A crystal of the required maximum zone-centre phonon frequency without LO shift among crystals of three elements

Using SG4 in VASP 6.6.1, we calculated the maximum zone-centre phonon frequency without LO shift of one candidate at a time, looking among 12 crystals of three elements for a value of 635.54 cm⁻¹ within 20.00 cm⁻¹.

The volume per atom of each candidate was already known from earlier calculations and is listed below.

```
candidate                  volume per atom (Å³)
Ga3InSb4 (P-43m)                         29.913
BaSrTe2 (R-3m)                           38.832
LaLuO3 (Pnma)                            14.426
BiSbSe3 (C2/m)                           26.269
BaZrO3 (cubic perovskite)                14.621
Ga3InAs4 (P-43m)                         23.879
Ga3InP4 (P-43m)                          21.201
Ba2Cu2O3 (C2/m)                          20.528
AlCuTe2 (Pmn2_1)                         26.861
ZnHg3Te4 (P-43m)                         32.770
MgHfN2 (I4_1/amd)                        10.955
TaNbW2 (Pmmm)                            16.519
```

The choice was guided by earlier results for crystals of three elements: among them, a larger volume per atom mostly came with a lower maximum zone-centre phonon frequency without LO shift.

1. For the first candidate, ZnHg3Te4, the calculation gave 166.68 cm⁻¹.
2. The last value fell short of the target, so LaLuO3, with its smaller volume per atom of 14.426 Å³, was calculated next, giving 623.67 cm⁻¹.

The result was within the tolerance of the target, which identified this crystal as the one sought.